Finding a crystal with a given maximum zone-centre phonon frequency without LO shift among crystals that contain lutetium

The aim is to find which of 12 crystals that contain lutetium has a maximum zone-centre phonon frequency without LO shift of 234.84 cm⁻¹, within 8.00 cm⁻¹. The maximum zone-centre phonon frequency without LO shift is calculated with PET-MAD-S 1.6 in UPET 0.3.1, one candidate at a time.

For each candidate, the volume per atom has been computed before. The following table lists these values.

```
candidate          volume per atom (Å³)
LuWAs3 (R-3c)                    20.918
Lu2AlAs3 (P-6m2)                 21.824
LuIn2Si (P4/mmm)                 21.308
BaLu2Ta (P-6m2)                  28.267
LuCuHgAs2 (P3m1)                 21.856
Lu4AsPSe3 (P-6m2)                25.670
LuTiNbAl (Pmm2)                  19.430
LuCuPF (R3m)                     15.139
BaLu2Hf (P-6m2)                  30.313
Lu2ScGa9 (P-3m1)                 17.630
LuYAuOs (F-43m)                  20.568
Lu4PN3 (Pm-3m)                   15.272
```

Previous work on crystals that contain lutetium indicates that a larger volume per atom usually accompanies a lower maximum zone-centre phonon frequency without LO shift. This relation helps decide which candidate to try next.

1. The first calculation, for LuIn2Si, yields a maximum zone-centre phonon frequency without LO shift of 176.40 cm⁻¹.
2. The result lies below the target, so the next choice is Lu2ScGa9, with a smaller volume per atom of 17.630 Å³. This gives 239.51 cm⁻¹.

This crystal meets the requirement, and the search is complete after two runs.